# Screening films with (11-20) faces by surface energy

Among 12 films with (11-20) faces, we seek one with a surface energy of 1.108 J/m², allowing a deviation of 0.090 J/m². Each candidate is calculated separately with PET-OMAD-S, using UPET 0.3.1. Values of the mean nearest-neighbour distance for all candidates, taken from earlier calculations, appear in the following table.

```
candidate          crystal structure   film  mean nearest-neighbour distance (Å)
Al2O3(11-20)                     R3m  6.0 Å                                 1.78
NbN(11-20)                 NiAs type  4.4 Å                                 2.03
KSn2AsBr2(11-20)               P-6m2  8.3 Å                                 2.94
GaIn2P3(11-20)                  P3m1  6.1 Å                                 2.43
Ge4SnTe2S3(11-20)                R3m  4.0 Å                                 2.52
Ge2SnSe2S(11-20)                P3m1  7.9 Å                                 2.55
Si3GeSn2C4(11-20)               P3m1  5.2 Å                                 1.94
TlBiTeSe(11-20)                  R3m  8.7 Å                                 2.86
GaIn2Sb3(11-20)                 P3m1  9.0 Å                                 2.73
Nb2CN(11-20)                   P-6m2  4.5 Å                                 2.09
Sc3InN4(11-20)                  R-3m  6.5 Å                                 2.08
PtRh(11-20)                     R-3m  5.5 Å                                 2.60
```

The choice of candidates followed a trend seen in earlier results for films with (11-20) faces, where a larger mean nearest-neighbour distance mostly comes with a lower surface energy.

For Ge2SnSe2S(11-20), the first crystal tried, the result is 0.292 J/m². The result is too low. A crystal with a smaller mean nearest-neighbour distance is chosen next, namely Nb2CN(11-20), with 2.09 Å, and the calculation gives 2.754 J/m². A linear estimate from the last two results suggests a mean nearest-neighbour distance of about 2.40 Å. Among the crystals not yet calculated, GaIn2P3(11-20) is the closest, at 2.43 Å, and its result is 0.736 J/m². The search therefore closed without finding a suitable crystal. Both the rule that guided it and the values obtained so far suggest a mean nearest-neighbour distance between 2.09 Å and 2.43 Å, yet none of the candidates still untried lies within those bounds. The value for GaIn2P3(11-20), 0.736 J/m², was the closest one reached.